## Finding the biaxial strain in the (001) plane that gives AlNi (CsCl type) a chosen volume per atom

Target: a volume per atom of 11.95 Å³ ± 0.01 Å³ for AlNi (CsCl type). Setting varied: biaxial strain in the (001) plane. Method: MACE-MPA-0, run in MACE 0.3.16. Only the settings -1.5, -0.75, 0, +0.75 and +1.5 % are available for runs.

The search starts at 0 %, which gives 12.00 Å³.

So far the value is too high, and stretching a crystal usually gives it more volume. Hence the next run uses −0.75 %. Result: 11.95 Å³.

That is within the tolerance. The search stops here, after two runs.